### Finding the shear strain between [001] and [110] that gives ZnTe (zinc blende) the minimum direct gap we want

We run VASP 6.6.1 with HSE06 on ZnTe (zinc blende) and change the shear strain between [001] and [110] until the minimum direct gap lands on 2.182 eV, within 0.020 eV. We take the crystal structures as relaxed beforehand with r2SCAN, and compute everything here on top of them. Here the calculations cover 0, +2.25, +4.5 and +6.75 % and no other settings.

We start at 0 % and get 2.232 eV.

Starting at an end of the range, we get a value that is too high. That leaves one direction to search in. +4.5 % comes next and gives 2.061 eV.

The linear estimate from the last two runs puts the target at about +1.3 %. So we go to +2.25 %, the nearest setting we have, which gives 2.152 eV.

Between 0 % and +2.25 % there is no other setting, and the target of 2.182 eV lies between their results. Neither is within the tolerance, so we report the closer one, +2.25 %, with 2.152 eV. Linear interpolation puts the target at about +1.4 %.

This table collects the runs described above, in the order we did them.

\begin{tabular}{lr}
\hline
strain (\%) & minimum direct gap (eV) \\
\hline
0 & 2.232 \\
4.5 & 2.061 \\
2.25 & 2.152 \\
\hline
\end{tabular}